### The pressure required for a chosen lattice parameter a in Mg (hcp)

We want the pressure at which Mg (hcp) has a lattice parameter a of 3.14 Å, to within 0.01 Å. The runs use r2SCAN in VASP 6.6.1. The available settings are 0, 1.5, 3 and 6 GPa. There are no runs at any other setting.

The first run is at 0 GPa and gives 3.17 Å. We know that pressure usually shortens the lattice parameters. With the current value too high, that points to 3 GPa, and the run there gives 3.11 Å. Draw a straight line through the last two points: it hits the target near 1.5 GPa. We take 1.5 GPa, the closest setting, and get 3.14 Å. That is close enough to 3.14 Å, within the tolerance, so the search ends after three runs.

Here are all the runs from above, in the order they were done.

| pressure (GPa) | a (Å) |
|---|---|
| 0 | 3.17 |
| 3 | 3.11 |
| 1.5 | 3.14 |